## Volume per atom of SnAs (rock salt) against strain along [001] under uniaxial stress, aiming for a target value

The question is at what strain along [001] under uniaxial stress the volume per atom of SnAs (rock salt) reaches 23.91 Å³, to within 0.03 Å³. It is answered by calculations with r2SCAN in the unnamed plane-wave code. Only -1, 0, +1 and +2 % are on offer as run settings.

At 0 % the calculation returns 23.74 Å³. +1 % was chosen next because stretching a crystal usually gives it more volume and the last value was too low. It comes out at 23.91 Å³. Inside the tolerance, so no further runs are needed. Two runs in all.